On the thickness of a film with (110) faces required for a target band gap in CdTe (zinc blende)

The question addressed here is at which thickness of a film with (110) faces the band gap of CdTe (zinc blende) equals 1.443 eV to within 0.030 eV. Calculations with LDA in Quantum ESPRESSO 7.5 are used to answer it. The available runs are restricted to the settings 4.5, 6.8, 9.1 and 11.4 Å.

The search starts at 11.4 Å, where the result is 1.225 eV.

Because the initial run was made at the extreme setting and its value was too low, the search could continue in one direction only. At 9.1 Å the value is 1.361 eV.

The last change went the right way but fell short, so the next run is made further on, at 4.5 Å. It gives 1.888 eV.

Since the results at 4.5 Å and 9.1 Å bracket the target, 6.8 Å, which lies between them, is chosen next. It yields 1.428 eV.

The result agrees with the target of 1.443 eV within the tolerance, so no further run is needed.